# Searching among crystals that contain yttrium for a given density of states near the Fermi level

The question addressed here is which of 12 crystals that contain yttrium has a density of states near the Fermi level of 0.400 states/eV per atom, within 0.030 states/eV per atom. The density of states near the Fermi level is calculated with WC in FLEUR MaX-R8.1 for one candidate at a time. The geometries were not relaxed anew here, but taken from an earlier relaxation with r2SCAN. Already known for each candidate is the mean atomic mass, which the following table lists.

| candidate | structure | mean atomic mass (u) |
|---|---|---|
| YGa3 | Cu3Au type | 74.52 |
| YTaN2 | P6_3/mmc | 74.47 |
| YPd3 | Cu3Au type | 102.04 |
| YSe | rock salt | 83.94 |
| Y3MgO | Pm-3m | 61.40 |
| YRh2Ge2 | I4/mmm | 88.00 |
| YPt3 | Cu3Au type | 168.54 |
| YNbCoAu | Amm2 | 109.43 |
| YIr5 | P6/mmm | 175.00 |
| YAl3 | Cu3Au type | 42.46 |
| YHg | CsCl type | 144.75 |
| YHg | R-3m | 144.75 |

The choice of candidates is guided by earlier results for crystals that contain yttrium, in which the density of states near the Fermi level is mostly higher where the mean atomic mass is higher.

The first crystal calculated is YNbCoAu, which gives 0.530 states/eV per atom. With the value too high, the next choice is YRh2Ge2, which has a lower mean atomic mass of 88.00 u and gives 0.495 states/eV per atom. The result is too high, so a candidate with a lower mean atomic mass is needed, and YGa3, at 74.52 u, gives 0.411 states/eV per atom. It follows that this is the crystal being looked for, found after three runs.